For ZnS (zinc blende), the strain along [110] under uniaxial stress yielding a minimum direct gap of 10.177 eV to within 0.008 eV is sought. Hartree-Fock calculations with VASP are used for this purpose. Structural relaxation was performed separately, using r2SCAN, before the properties were computed. Calculations were restricted to 0, +1, +2 and +3 %.

An initial run at +3 % yields 10.117 eV. The value from the first run at an extreme setting was found to be too low, which left settings on one side only. +2 % was taken next and gave 10.173 eV. The target of 10.177 eV is thus met within the tolerance, and no further runs were required.